# Refractive index at 589 nm of Ge3PbTe4 (R3m) as a function of pressure

This section finds the pressure giving Ge3PbTe4 (R3m) a refractive index at 589 nm of 5.117, within 0.010, using r2SCAN (shifted to the QSGW gap) calculations in VASP 6.6.1. Calculations are available only at 0, 1, 2 and 3 GPa.

Run 1: 1 GPa, result 5.269. The result is too high. A second point at 0 GPa is needed to establish the direction. It gives 5.124. The result matches 5.117 within the tolerance. The search ends after two runs.